This search looks for the pressure at which Rh (fcc) has a Drude plasma energy of 10.465 eV, within 0.010 eV. Each run uses PBEsol in ABINIT. Runs are available only at 0, 2, 4, 6 and 8 GPa.

The first setting is 0 GPa. It gives 10.213 eV. The starting setting was the most extreme one available. Its value fell short of the target. Settings on the far side do not exist, so the search moved the other way. With 4 GPa, the value is 10.344 eV. A straight line through the last two results meets the target near 7.7 GPa. The run at 8 GPa gives 10.469 eV. The search finished after three runs. The last result is within the tolerance.